Finding the pressure that gives ZrO2 (P2_1/c) the wanted density

To find the pressure that brings the density of ZrO2 (P2_1/c) to 5.78 g/cm³, within a tolerance of 0.02 g/cm³, a sequence of rigid-ion Morse calculations was run with LAMMPS. It should be kept in mind that the available settings are limited to 0, 3, 6 and 12 GPa.

The search begins at 3 GPa, where the result is 5.88 g/cm³.

The result so far was too high, and since pressure raises the density, the next run used 0 GPa, which gave 5.78 g/cm³. Since this meets the target of 5.78 g/cm³ within the tolerance, the search ended here, having required two runs in all.